At which pressure does the volume per atom of GaCuSeO (R3m) come to 16.11 Å³, within 0.05 Å³? Calculations with WC in SIESTA 5.4.2 answer this. Runs are available only at the following settings: 0, 1.5, 3 and 6 GPa.

A first calculation at 0 GPa returns 16.37 Å³. The current value is too high. Since pressure lowers the volume per atom, the next run uses 3 GPa. It gives 15.87 Å³. From a straight line through the two latest results, the target falls at roughly 1.6 GPa. The closest available setting is 1.5 GPa. It yields 16.10 Å³. 16.10 Å³ at 1.5 GPa is within tolerance. The search is complete.